Question: at which biaxial strain in the (001) plane does the volume per atom of Fe (bcc) reach 11.196 Å³, within 0.030 Å³? Answered with PBE calculations in GPAW 26.7.0. Runs are limited to -3, -1.5, 0, +1.5 and +3 %.

Initial setting 0 % gives 11.455 Å³.

The last result is too high, and stretching a crystal usually gives it more volume. The next run therefore uses -3 % and gives 11.189 Å³. That is near enough to 11.196 Å³, so the search ends after two runs.